## Finding the biaxial strain in the (001) plane that gives Mg5ZnO6 (C2/m) the wanted density

For Mg5ZnO6 (C2/m), I look for the biaxial strain in the (001) plane that brings the density to 4.10 g/cm³, with a tolerance of 0.01 g/cm³. Each run is a SevenNet-0 calculation in SevenNet. I can only run the calculation at the following settings: -2, -1, 0, +1 and +2 %.

At 0 % the calculation gives 4.02 g/cm³.

My result is too low at this point. Since stretching a crystal usually lowers its density, the next setting should be -1 %. It gives 4.08 g/cm³.

The change was in the right direction, though not large enough. A run further on, at -2 %, yields 4.14 g/cm³.

I have to stop here without a setting that works. The target, 4.10 g/cm³, falls between the results for -2 % and -1 %, and these are adjacent settings. The nearer result belongs to -1 % (4.08 g/cm³). Linear interpolation gives about -1.3 % for the target.